Which of 14 crystals that contain titanium has a density of 14.75 g/cm³, within 0.40 g/cm³? To find out, I calculated the density with EAM in LAMMPS 22 Jul 2025 for one candidate after another.

I already had the mean atomic mass of each candidate. The list follows.

```
candidate       structure  mean atomic mass (u)
ZrTiCu2            P4/mmm                    67
Ti3Mo2               R-3m                    67
TiAg              WC type                    78
TiAlPt4             F-43m                   143
TiTa               P4/nmm                   114
Ti2TaAl11Ni2         P4mm                    43
TiMo5                P2/m                    88
TiMo2         cubic Laves                    80
Ti7CoCu8             Pmm2                    56
TiTaW2Mo4          P4/mmm                   123
TiAu            CsCl type                   122
TiAl4                C2/m                    31
TiTaW2               Pmmm                   149
TiTaMo6            P4/mmm                   101
```

The choice of candidates follows earlier results for crystals that contain titanium: there, those whose mean atomic mass is higher mostly have a density that is higher as well.

I calculated ZrTiCu2 first. The result was 7.20 g/cm³. The value lies below the target, so I went on to TiAlPt4, whose mean atomic mass is higher (143 u). It gave 14.48 g/cm³. With this result within the tolerance, the search is over after two runs, and this is the crystal I was after.